Goal: the biaxial strain in the (0001) plane at which the minimum direct gap of GaAlN2 (P3m1) reaches 3.154 eV, within 0.006 eV. Calculations use r2SCAN in VASP. Before these calculations, the geometries were relaxed with PBE. The choice is limited to -0.5, 0, +0.5 and +1 %. Runs at other settings are not possible.

First setting +1 %. The value comes out as 3.102 eV. An extreme setting was used for the first run. The value it gave was too low. The search can only move one way from there. +0.5 % came next. It gave 3.137 eV. The value moved toward the target but did not reach it. 0 %, further on, gives 3.168 eV. Result: no available setting fits. The target of 3.154 eV falls between 0 % and +0.5 %. Neither result is within the tolerance. Best result: 0 %, with 3.168 eV. A straight line between the two would hit the target near +0.23 %.